**Tuning the volume per atom of AlCuS2 (I-42d) by strain along [100] under uniaxial stress**

Target: a volume per atom of 18.88 Å³ for AlCuS2 (I-42d), within 0.01 Å³. Setting varied: strain along [100] under uniaxial stress. Method: PBE in VASP. For this question, the choice is limited to -1, 0, +1 and +2 %, since those are the only settings at which runs are possible.

We start at +1 %. This gives 18.83 Å³. At this point the result is too low. It is known that stretching a crystal usually gives it more volume. Following that, the next run uses +2 %, and the value there is 18.88 Å³. This is acceptably close to the target of 18.88 Å³, so the search is complete.